Required share of Ga replaced by Al for a given film height of Ga2SeS (single layer)

This memo records a search for the share of Ga replaced by Al at which Ga2SeS (single layer) reaches a film height of 5.046 Å, give or take 0.001 Å. All runs use PBE in VASP 6.6.1. For this check, calculations are possible at 0, 33.3, 66.7, 83.3 and 100 % only, and I cannot add intermediate settings.

A first calculation at 0 % yields 4.945 Å. I began at one end of the available settings. The value was too low, so the only settings left to try were on one side, and I continued with 66.7 %. It gave 5.043 Å. That step went the right way but not far enough, so I moved on to 100 %. It gives 5.049 Å. A straight line through the last two runs reaches the target at about 83 %. The nearest available setting is 83.3 %, which gives 5.046 Å. The result is within tolerance of the target, so no further runs are needed. Total: four runs.